# Locating a crystal with a specified transverse speed of sound among crystals of three elements

This workflow searches 10 crystals of three elements for a transverse speed of sound of 2.17 km/s, accepting results within 0.10 km/s. Each candidate is calculated in turn with r2SCAN in the unnamed code.

The candidates and their volume per atom, as found in earlier calculations, are as follows.

```
candidate,volume per atom (Å³)
SrCaO2 (P4/mmm),15.59
WMo2Si6 (C222),13.31
ZnWO3 (C2/m),11.29
ZnHg3Se4 (P-43m),27.70
TiAlMo2 (P4/mmm),15.73
AlIn2Sb3 (P-3m1),26.63
TiCo2Si2 (I4/mmm),12.56
TiNbMo2 (P2/m),16.27
In2AuSb3 (Imm2),33.06
Nb6AlIr (Pm-3),17.18
```

Earlier results for crystals of three elements show that those with a larger volume per atom mostly have a lower transverse speed of sound, and this guides the choice of the next candidate.

We begin with In2AuSb3, which gives 1.08 km/s. The last result is short of the target, so the search moves to ZnHg3Se4, which has a smaller volume per atom (27.70 Å³). It returns 1.48 km/s. The last two results, joined by a straight line, indicate a volume per atom of around 18.45 Å³. The closest candidate still available is Nb6AlIr (17.18 Å³). Its result is 3.19 km/s. Too high. The next choice is AlIn2Sb3, whose volume per atom of 26.63 Å³ is larger, and it yields 1.59 km/s. The search ends here without a match. On the basis of the results so far and the rule guiding the search, the wanted crystal should have a volume per atom between 17.18 Å³ and 26.63 Å³, but none of the candidates not yet calculated falls in that range. The closest result was that of AlIn2Sb3, at 1.59 km/s.